Finding the biaxial strain in the (010) plane that gives Zr2TiPb3O9 (Pm) a wanted minimum direct gap

Here we search for the biaxial strain in the (010) plane that gives Zr2TiPb3O9 (Pm) a minimum direct gap of 3.07 eV, within 0.01 eV, using r2SCAN in GPAW. Keep in mind that runs can be done at -1.6, -0.8, 0, +0.8 and +1.6 % and nowhere in between.

We start at 0 % and get 3.14 eV. We are too high, and a single run says nothing about the direction. So we also run at +0.8 %, which gives 3.15 eV.

The result moved away from the target. The next run is on the other side, at −0.8 %, and gives 3.12 eV. We need to go further in the same direction. At −1.6 %, the result is 3.06 eV. This meets the target within the tolerance, and the search ends.